The aim is to find, among 9 crystals of space group C2, a crystal whose maximum zone-centre phonon frequency without LO shift is 986 cm⁻¹ within 30 cm⁻¹. We calculate one candidate after another, using PBEsol in VASP 6.6.1.

The table below gives the volume per atom for each candidate, as obtained in earlier calculations.

| candidate | volume per atom (Å³) |
|---|---|
| TiSi2O6 | 14.752 |
| Ga3In2As5 | 24.745 |
| TeSe5 | 25.372 |
| Li4YTaO6 | 10.130 |
| ZrSi2O6 | 15.696 |
| LiCu4BiO4 | 13.206 |
| LuScSi2O7 | 11.876 |
| HfSi2O6 | 15.534 |
| HfSnSe2S2 | 29.102 |

For crystals of space group C2, earlier results suggest that the maximum zone-centre phonon frequency without LO shift is mostly lower where the volume per atom is larger. We let this guide the search.

1. We start with Ga3In2As5, which gives 247 cm⁻¹.
2. That is too low, so next comes a crystal with a smaller volume per atom: LuScSi2O7, whose volume per atom is 11.876 Å³. It gives 1097 cm⁻¹.
3. The straight line through the last two results meets the target at a volume per atom of about 13.557 Å³, so LiCu4BiO4, with 13.206 Å³, comes next. It gives 609 cm⁻¹.

No untried candidate has a volume per atom between 11.876 Å³ and 13.206 Å³, which is where the results so far and the search rule place the wanted crystal. The search therefore closes here, after three runs, with LuScSi2O7's 1097 cm⁻¹ as the closest result.